For In2SbAs (P-4m2), the volume per atom is to be brought to 31.86 Å³, within 0.10 Å³, by choice of pressure. Each run is a calculation with SevenNet-l3i5 in SevenNet. Only the following settings are available for calculation: 0, 1.5, 3 and 4.5 GPa.

Starting at 4.5 GPa gives 30.18 Å³. The last result is too low, and pressure lowers the volume per atom. Accordingly, 1.5 GPa is tried next. It yields 31.88 Å³. The deviation from the target 31.86 Å³ is within the tolerance. The search ends here. The interpolated setting for exactly 31.86 Å³ is about 1.54 GPa.